Finding the thickness of a film with (0001) faces that gives WSi2 (P6_222) a chosen surface energy

We want to find the thickness of a film with (0001) faces at which WSi2 (P6_222) has a surface energy of 2.268 J/m², give or take 0.008 J/m². To find it, we run PBEsol calculations in CP2K 2026.2. The available settings are limited to 4.4, 6.6, 8.8 and 11 Å.

At 8.8 Å, the first calculation yields 2.217 J/m². Since the value is too low and one run shows no direction, we add a run at 6.6 Å. It comes out at 2.269 J/m². This is close enough to the target, and no further runs are needed.